This entry searches 9 sheets that contain tellurium for one with an ionisation energy of 5.5 eV, allowing 0.1 eV. I calculate candidates in turn with HSEsol, using VASP 6.6.1. These calculations start from structures relaxed earlier with PBE+D3(BJ).

For each candidate, the table below lists the band gap from earlier calculations.

```
candidate                      form  band gap (eV)
Bi3SbTe6               single layer           1.29
Cr2SiGeTe6                 2 layers           1.01
GaTe           parallel, Te over Te           1.70
BiSb3Te6                   2 layers           0.63
Sb2Te3                     2 layers           0.84
Ga4TeSe3                   2 layers           1.90
Bi2Te3      turned 180°, Te over Te           1.17
Sb2Te2O                    2 layers           0.78
BiSbTe3                    2 layers           0.70
```

Among sheets that contain tellurium, the band gap and the ionisation energy have mostly risen together in earlier results: where the band gap is larger, the ionisation energy is usually higher. The search uses this as a guide.

1. I start with Sb2Te3, which gives 4.9 eV.
2. That is too low, so the next candidate should have a larger band gap: GaTe, with 1.70 eV. It gives 5.5 eV.

This is the crystal that was looked for, so the search ends here.